For Ga4PN3 (P-43m) we set out to find the biaxial strain in the (111) plane at which its in-plane stress reaches 2.66 GPa, within 0.70 GPa, by calculation with PBEsol in VASP. The set of settings we were able to run comprises -2, -1, +1 and +2 % and nothing else.

The first run, at -1 %, gave -3.37 GPa. Since more stretching needs more tensile stress, and the value found so far was too low, the search shifted to +2 %, where the result was 6.06 GPa. From a linear estimate based on the last two runs we expected the target at about +0.9 %, so we ran at +1 %, the closest setting available, and obtained 3.10 GPa. That is close enough to the target of 2.66 GPa, and no further runs were needed.